A band gap of 3.5 eV, within 0.1 eV, is sought among 9 crystals that contain barium. The band gap of each candidate is obtained separately from an SCAN calculation in GPAW. Atomic positions and cells were taken from a prior relaxation with r2SCAN.

For each candidate, the table gives the mean atomic mass, which is known in advance.

| candidate | mean atomic mass (u) |
|---|---|
| BaHfAl2O6 (P4/mmm) | 47 |
| BaSrNbAlO6 (F-43m) | 44 |
| Ba2Sb (I4/mmm) | 132 |
| Ba2CoWO6 (Fm-3m) | 61 |
| BaSrHfTiO6 (Pmm2) | 55 |
| BaZr2PbO6 (I-42m) | 62 |
| BaTi2PbS6 (P4/mmm) | 63 |
| BaSnO3 (cubic perovskite) | 61 |
| Ba2Bi (I4/mmm) | 161 |

Earlier results for crystals that contain barium point to a tendency for the band gap to be smaller when the mean atomic mass is higher, and the search makes use of this.

First to be calculated is Ba2CoWO6, which comes out at 0.0 eV. To bring the result up, a crystal with a lower mean atomic mass is needed, and BaSrNbAlO6, with a mean atomic mass of 44 u, gives 3.5 eV. With this the result falls inside the tolerance, which identifies the crystal that was looked for.